# Candidates for a given density of states near the Fermi level from crystals of space group Amm2

We look for a crystal among 8 crystals of space group Amm2 whose density of states near the Fermi level is 0.69 states/eV per atom, to within 0.02 states/eV per atom. Each candidate is calculated in turn, using optB88-vdW in VASP 6.6.1. The atomic positions and cell shapes were taken from a prior PBE relaxation.

Below, the candidates are listed with their known mean atomic mass.

| candidate | mean atomic mass (u) |
|---|---|
| Pd2Pt4Ge3 | 134.6 |
| Nb3CoPd2Ge3 | 85.4 |
| Ti3CoPd2Ge3 | 70.4 |
| Co2Pt4Ge3 | 124.0 |
| Ta2Co3Mo3 | 103.3 |
| Hf3CoPd2Ge3 | 113.9 |
| Ti3Co2NiSi3 | 44.9 |
| Ni2Pt4Ge3 | 124.0 |

Among crystals of space group Amm2, a higher mean atomic mass mostly goes with a lower density of states near the Fermi level. The search uses this rule to choose the next candidate.

1. Candidate one is Pd2Pt4Ge3. Its calculated density of states near the Fermi level is 0.27 states/eV per atom.
2. The target is higher than this result. A candidate with a lower mean atomic mass is therefore chosen. Nb3CoPd2Ge3, at 85.4 u, gives 0.81 states/eV per atom.
3. The target is estimated at a mean atomic mass of about 96.3 u by a straight line through the last two points, and Ta2Co3Mo3, with 103.3 u, is the closest remaining choice. It gives 1.26 states/eV per atom.
4. Ta2Co3Mo3 does not follow the rule of thumb. Its result lies further from the target, so other factors besides mean atomic mass matter. As the value is too high, I went on to Co2Pt4Ge3, whose mean atomic mass of 124.0 u is higher. The calculation gives 0.70 states/eV per atom.

This is the crystal that was looked for. No further candidates need to be checked.